We look for the strain along [1-100] under uniaxial stress that brings the mean nearest-neighbour distance of Ga4TeSeS2 (P3m1) to 2.473 Å within 0.001 Å, calculating with optB88-vdW in SIESTA. The possible settings for a run are limited to -2, -1, 0, +1 and +2 %, so the answer has to be found among these values.

A first calculation at 0 % returns 2.481 Å. The present result is too high, and stretching a crystal usually moves its atoms apart. This points to −1 % as the next setting. There the value comes out at 2.473 Å. The deviation from the target is now within the tolerance. The search therefore ends after two runs.